Among 8 crystals of two elements, one with a minimum direct gap of 1.8 eV, within 0.2 eV, is sought. The minimum direct gap is calculated for one candidate after another with G0W0@PBE in VASP. The geometries were taken from an earlier relaxation with rev-vdW-DF2.

Each candidate is listed below with its mean atomic mass, known in advance.

\begin{tabular}{lr}
\hline
candidate & mean atomic mass (u) \\
\hline
WO2 (P6\_3/mmc) & 72 \\
BN (Fmm2) & 12 \\
AlN (P-6m2) & 20 \\
BN (P-6m2) & 12 \\
GeSe (R3m) & 76 \\
BN (R3m) & 12 \\
GaN (P-6m2) & 42 \\
HgCl (I4/mmm) & 118 \\
\hline
\end{tabular}

It is known from earlier results for crystals of two elements that the minimum direct gap is mostly smaller when the mean atomic mass is higher. The search is directed accordingly.

The first candidate is BN (P-6m2), for which a minimum direct gap of 6.1 eV is obtained. The result exceeds the target, and a candidate with a higher mean atomic mass is therefore chosen, namely GeSe (76 u). It yields 0.5 eV. A mean atomic mass of about 61 u is estimated for the target by a straight line through the last two points. WO2, with 72 u, comes nearest and yields 2.3 eV. From the results so far and the rule that guided the search, the wanted crystal is expected to have a mean atomic mass between 72 u and 76 u. No untried candidate falls in this range, so the search is ended here. The closest result was obtained for WO2, with 2.3 eV.